Question: at which share of Ga replaced by Sc does the formation energy of AlGa3O6 (R3) reach -2.06 eV/atom, within 0.06 eV/atom? Calculations with PBE in Quantum ESPRESSO 7.5 answer it. Runs are possible only at 0, 33.3, 66.7 and 100 %.

At 66.7 %, the first result is -2.91 eV/atom. The value is too low. To learn which way it moves, we run at 100 % as well and obtain -3.35 eV/atom. The last two runs, joined by a straight line, point to about 2 %. The next run, at 0 %, the nearest available setting, gives -2.08 eV/atom. This lies within the tolerance, so the search ends after three runs.